The question was which of 13 crystals that contain silver reaches a formation energy of −0.22 eV/atom within 0.04 eV/atom, and we answered it by calculating one candidate at a time with WC in SIESTA. Earlier calculations give the mean nearest-neighbour distance of each candidate, listed below.

| candidate | structure | mean nearest-neighbour distance (Å) |
|---|---|---|
| In2AgGe2 | I4_1/amd | 2.80 |
| Ni3Ag3Sn2 | P-4m2 | 2.68 |
| Ni3Ag3Sn2 | Pm | 2.60 |
| Al3GaAg4O8 | R-3m | 1.98 |
| CuAgPdSb | F-43m | 2.79 |
| ZnAg3 | Cu3Au type | 2.83 |
| InAgO | P4/mmm | 2.29 |
| Ni2AgSn | F-43m | 2.66 |
| AlAgTe2 | I-42d | 2.67 |
| Ag3BO3 | R32 | 1.72 |
| Al3FeNi3Ag | P4mm | 2.47 |
| Al3Ag | Cu3Au type | 2.86 |
| In2AgAu3 | C2/m | 2.82 |

Earlier results for crystals that contain silver show that those with a larger mean nearest-neighbour distance mostly have a higher formation energy, which guides the choice among these candidates.

For CuAgPdSb, the first candidate, the formation energy is −0.03 eV/atom. Since the result is too high, we chose AlAgTe2, whose mean nearest-neighbour distance is smaller at 2.67 Å, and obtained −0.25 eV/atom. This lies within the tolerance around the target of −0.22 eV/atom, so this crystal is the one sought, found after two runs.